## Finding the strain along [1-100] under uniaxial stress that gives Si5SnC6 (P3m1) a chosen volume per atom

For Si5SnC6 (P3m1), we look for the strain along [1-100] under uniaxial stress at which the volume per atom equals 11.152 Å³ within 0.010 Å³. Each run uses PBEsol in VASP 6.6.1. We can run the calculation only at -3, -2, -1 and 0 %.

We start the search at 0 %, which gives 11.224 Å³. The value so far is too high. Since stretching a crystal usually gives it more volume, the next run moves to −1 %, which gives 11.149 Å³. With this value inside the tolerance, the search stops. It takes two runs in all. To reach exactly 11.152 Å³, interpolation between the runs suggests about −0.96 %.